Among 9 crystals of space group R-3m, we looked for a minimum direct gap of 8.7 eV, within 0.1 eV. The minimum direct gap was computed with HSE06@PBE in GPAW 26.7.0 for one candidate at a time. Before these calculations, the structures were relaxed with PBE. The table lists the mean atomic mass of each candidate, which was already known.

<table>
<tr><th>candidate</th><th>mean atomic mass (u)</th></tr>
<tr><td>YGaN2</td><td>47</td></tr>
<tr><td>CsRbH2</td><td>55</td></tr>
<tr><td>Cs4NbAlBr12</td><td>89</td></tr>
<tr><td>NaTlCl2</td><td>75</td></tr>
<tr><td>K5AuSb2</td><td>79</td></tr>
<tr><td>Cs4NbGaBr12</td><td>92</td></tr>
<tr><td>Sr2NCl</td><td>56</td></tr>
<tr><td>Cs4NbInBr12</td><td>94</td></tr>
<tr><td>BaCaF4</td><td>42</td></tr>
</table>

Earlier results for crystals of space group R-3m show that those with a higher mean atomic mass mostly have a smaller minimum direct gap. We used this to guide the choice.

Cs4NbAlBr12 was calculated first. It gives 1.7 eV.

The result falls short of the target. BaCaF4, with its lower mean atomic mass of 42 u, gives 8.6 eV.

It is therefore the crystal we were looking for. The search took two runs.